For Cs2IF (P4/mbm), the thickness of a film with (100) faces giving a mean nearest-neighbour distance of 3.12 Å, within 0.01 Å, was sought. The runs used PET-MAD-S 1.6 in UPET 0.3.1. Runs were available for 4.4, 8.7, 13.1 and 17.4 Å, and only for these.

The search began at 8.7 Å, which gave 3.08 Å. The value was below the target. With one run only the direction was unknown, so 13.1 Å was tried next, giving 3.10 Å. A further step in the same direction, to 17.4 Å, gave 3.12 Å. The search ended here, since the result was within the tolerance.

The table below lists each run described above, in chronological order.

| thickness (Å) | mean nearest-neighbour distance (Å) |
|---|---|
| 8.7 | 3.08 |
| 13.1 | 3.10 |
| 17.4 | 3.12 |